Calculations with LDA, performed in the unnamed plane-wave code, are used to find the uniaxial strain along x that brings the energy above the undeformed crystal of AlN (wurtzite) to 2.1 meV/atom within 0.4 meV/atom. Runs are possible at -2.4, -1.8, -1.2 and −0.6 % only, and no other settings were considered.

At −1.8 %, a value of 4.2 meV/atom is obtained.
Because the energy rises as the crystal is deformed further, and the current value is too high, the search was moved to −0.6 %. There, 0.5 meV/atom was obtained.
As the results at −1.8 % and −0.6 % lie on opposite sides of the target, −1.2 % is tried next, yielding 1.9 meV/atom.
This result meets the target within the tolerance. The search was accordingly concluded, three runs having been made in all.